Target: a maximum zone-centre phonon frequency without LO shift of 210 cm⁻¹, within 10 cm⁻¹. Candidates: 10 crystals with the antifluorite structure. Each is calculated in turn with SevenNet-l3i5, using SevenNet.

The mean nearest-neighbour distance of each candidate is known from earlier calculations and listed below.

```
candidate,mean nearest-neighbour distance (Å)
Pt2Si,2.4863
Li2O,2.0148
V2Ni,2.4019
Ta2Ni,2.5547
Co2Si,2.2728
Mg2Si,2.7542
Ni2Si,2.3005
Li2Se,2.6250
Ba2Si,3.4965
Na2Se,2.9642
```

In earlier results for crystals with the antifluorite structure, mean nearest-neighbour distances and maximum zone-centre phonon frequencies without LO shift mostly move in opposite directions. A larger mean nearest-neighbour distance thus suggests a lower maximum zone-centre phonon frequency without LO shift. Starting with Na2Se, the calculation gives 165 cm⁻¹. To raise the result, the next crystal has a smaller mean nearest-neighbour distance: Mg2Si, 2.7542 Å, giving 197 cm⁻¹. Linear estimate from the last two results: mean nearest-neighbour distance about 2.6689 Å. The nearest remaining candidate, Li2Se at 2.6250 Å, gives 336 cm⁻¹. After three runs, the search ends without a match. The results so far and the rule that guided the search put the wanted mean nearest-neighbour distance between 2.6250 Å and 2.7542 Å, but no untried candidate falls in that range. The closest result was that of Mg2Si, at 197 cm⁻¹.